Using CP2K 2026.2 with LDA, the ionisation energy is calculated for candidates from 8 films that contain gallium, one at a time, until one reaches 5.49 eV within 0.06 eV. The crystal structures were relaxed beforehand with PBEsol, a different method from the one used for the values here. The candidates and their band gap, as obtained in earlier calculations, are tabulated below.

| candidate | crystal structure | film | band gap (eV) |
|---|---|---|---|
| AlGaInSb2P(110) | C222_1 | 17.2 Å | 0.75 |
| Al4GaP5(100) | Imm2 | 5.8 Å | 0.30 |
| GaInSbP(11-20) | P3m1 | 8.4 Å | 1.08 |
| ScGaO3(100) | C2/m | 12.5 Å | 3.44 |
| AlGa3As2P2(11-20) | R3m | 7.9 Å | 1.05 |
| AlGa2N3(11-20) | P3m1 | 7.9 Å | 1.71 |
| VGaC2(11-20) | P6_3mc | 8.2 Å | 0.35 |
| Ga3AlN4(11-20) | P3m1 | 6.3 Å | 2.03 |

Previous results show a tendency, within films that contain gallium, for a larger band gap to go with a higher ionisation energy. This informs the order in which candidates are examined. First to be calculated is AlGaInSb2P(110), with an ionisation energy of 4.64 eV. The value falls short of the target, so the next candidate should have a larger band gap. AlGa2N3(11-20), at 1.71 eV, gives 5.91 eV. Linear estimate from the last two results: band gap about 1.39 eV. Closest remaining candidate: GaInSbP(11-20), at 1.08 eV. Result: 5.13 eV. No crystal meeting the requirement was identified. The results gathered so far, together with the selection rule, indicate a band gap in the range 1.08 eV to 1.71 eV. There is no untried candidate in that range. Of the crystals examined, GaInSbP(11-20) came nearest, at 5.13 eV.